VASP 6.6.1 calculations with r2SCAN guide the search. The target is a phonon-limited electron mobility at 300 K normal to the strained plane of 741.2 cm²/(V s) for CdSe (wurtzite), within 2.0 cm²/(V s). We vary the biaxial strain in the (11-20) plane. Mobilities combine HSE06 bands (VASP) with GGA electron–phonon couplings (Quantum ESPRESSO). We restrict the search to the settings we can compute, which are -1.5, -1, -0.5 and 0 %.

The search starts at 0 %, with a result of 700.5 cm²/(V s). With the first run placed at the extreme end of the range and its result too low, the search could only move in one direction. -1 % was therefore tried next, giving 740.5 cm²/(V s). This is close enough. We end the search here.